The question is at which share of I replaced by Br the band gap of KI (rock salt) reaches 4.02 eV, within 0.03 eV. I answered it with PBEsol calculations in PySCF. For reference, the setup only allows runs at 0, 25, 50, 75 and 100 %.

The first run, at 0 %, gives 3.78 eV. That first value was too low, and because it came from the setting at the edge of the range, there's just one direction left to try. 25 % came next and gave 3.90 eV.

A straight line through the last two runs hits the target at about 50 %. The nearest setting available is 50 %, which gives 4.01 eV. That's within the tolerance, so the search is done.

All of the runs mentioned so far are collected here, oldest first:

| share replaced (%) | band gap (eV) |
|---|---|
| 0 | 3.78 |
| 25 | 3.90 |
| 50 | 4.01 |